## Identification of a crystal with a prescribed formation energy among crystals that contain cadmium

Calculations with PBEsol in VASP are used to find, among 15 crystals that contain cadmium, a crystal whose formation energy equals −1.493 eV/atom to within 0.070 eV/atom. Only one candidate is calculated at a time. The table below summarizes the mean atomic mass of each candidate, which does not need to be calculated.

```
candidate,structure,mean atomic mass (u)
Cd2Co,Fddd,95
Mg2CdAs2,P-4m2,62
Cd3Te2Se,Imm2,112
Cd3TeSeS,Pmm2,96
Li2CdSnS4,I-42m,47
Mg3Be2CdTe6,Cm,81
In2CdGeO6,P-6m2,51
RbKCd2F6,P4/mmm,46
Cd4SnTe4Se,R3m,116
MgCd,P4/mmm,68
ZnCdC2O6,R32,30
CdPtPb,half-Heusler,172
Rb2CdSnIBr5,Pmmm,93
Cd2SnO4,Pbam,58
SrCdO2,P4/mmm,58
```

For crystals that contain cadmium, a higher mean atomic mass has been found in earlier results to go mostly with a higher formation energy, and the selection was guided accordingly. For MgCd, the first candidate, the formation energy is calculated to be −0.114 eV/atom. Since the value is too high, the search moves to a lower mean atomic mass. For ZnCdC2O6, with 30 u, −1.457 eV/atom is obtained. This is within the tolerance of the target, −1.493 eV/atom, and this crystal is therefore identified as the one sought. The search ended after two runs.